### Matching a wanted maximum zone-centre phonon frequency without LO shift within crystals that contain nickel

Goal: find, among 10 crystals that contain nickel, one with a maximum zone-centre phonon frequency without LO shift of 534.8 cm⁻¹ (±10.0 cm⁻¹). Each candidate is calculated in turn with PBEsol in Quantum ESPRESSO.

Here are the candidates with their mean nearest-neighbour distance, taken from earlier calculations:

```
candidate	structure	mean nearest-neighbour distance (Å)
GaNi3	Cu3Au type	2.4946
LiAl2Ni	Heusler	2.5241
ZrNi2Si2	I4/mmm	2.3729
Mn2CoNi	P4/mmm	2.4570
TaNbNi2	P4/mmm	2.6751
CsKNiF6	F-43m	2.0675
TaNi2	I4/mmm	2.5683
NiW3	Cu3Au type	2.7295
NiRuSi2	P2_1	2.3662
MgNi2O3	P-3m1	2.0817
```

Earlier results for crystals that contain nickel show that a larger mean nearest-neighbour distance mostly goes with a lower maximum zone-centre phonon frequency without LO shift, which guides the choice here.

The first candidate is ZrNi2Si2, with a maximum zone-centre phonon frequency without LO shift of 502.5 cm⁻¹. Too low. A smaller mean nearest-neighbour distance should help, so the next candidate is NiRuSi2, with a mean nearest-neighbour distance of 2.3662 Å. It gives 436.9 cm⁻¹. NiRuSi2 breaks the rule of thumb and moves away from the target. The mean nearest-neighbour distance isn't everything. As the value fell short of the target, MgNi2O3, whose mean nearest-neighbour distance is smaller at 2.0817 Å, was calculated next and gave 529.7 cm⁻¹. It matches 534.8 cm⁻¹, which ends the search after three runs.